Locating a wanted ionisation energy among sheets that contain sulfur

We look for the crystal among 8 sheets that contain sulfur whose ionisation energy is 6.0 eV, within 0.1 eV, and calculate the ionisation energy of one candidate at a time with vdW-DF-C09 in SIESTA.

Earlier calculations supply the mean nearest-neighbour distance for all candidates, and the table below lists them.

| candidate | form | mean nearest-neighbour distance (Å) |
|---|---|---|
| InS | 2 layers | 2.55 |
| ZrHf2S6 | 2 layers | 2.54 |
| Sn3Se2S4 | 2 layers | 2.63 |
| In2SeS | single layer | 2.58 |
| Al2Ge2S5 | single layer | 2.52 |
| GaS | 2 layers | 2.36 |
| WSeS | single layer | 2.46 |
| GeS | 2 layers | 2.45 |

The search draws on a trend among sheets that contain sulfur: in earlier results, those with a larger mean nearest-neighbour distance mostly show a higher ionisation energy. The search starts with Al2Ge2S5, whose ionisation energy comes out at 5.4 eV. The value lies below the target, and In2SeS, with a larger mean nearest-neighbour distance of 2.58 Å, comes next. The calculation yields 6.3 eV. The last two results, joined by a straight line, reach the target at a mean nearest-neighbour distance of about 2.56 Å. Next comes InS, the closest left at 2.55 Å, which gives 6.1 eV. This matches the target of 6.0 eV, and the search stops after three runs.